# Identification of a crystal with a specified formation energy among crystals that contain germanium

One of 9 crystals that contain germanium with a formation energy of -0.344 eV/atom, within a tolerance of 0.020 eV/atom, is sought. The candidates are calculated in turn with PBE+U, using VASP 6.6.1. The candidates are listed below together with their mean atomic mass, which is already known.

| candidate | mean atomic mass (u) |
|---|---|
| K2NiGe2O6 (C222_1) | 34 |
| Mn3GeSn3O8 (P1) | 48 |
| Mn2BeGeO4 (C222_1) | 32 |
| Fe2Ge2O7 (C2/m) | 34 |
| GdAu4Ge2 (P4_2/mmc) | 156 |
| CaCoGeO4 (Pnma) | 34 |
| Cs2NiGe2O6 (C222_1) | 51 |
| CdFe2GeO5 (P2_1/m) | 42 |
| K3CrGe2O7 (C2/c) | 33 |

The choice is guided by a trend seen in earlier results for crystals that contain germanium: among them, a higher mean atomic mass mostly goes with a higher formation energy.

As the first candidate, K2NiGe2O6 is taken. Its formation energy comes out as -1.964 eV/atom. Since the value falls short of the target, a candidate with a higher mean atomic mass is chosen, namely GdAu4Ge2 (156 u). The calculation yields -0.347 eV/atom. This crystal meets the target of -0.344 eV/atom within the tolerance and is thus the one that was sought. The search required two runs.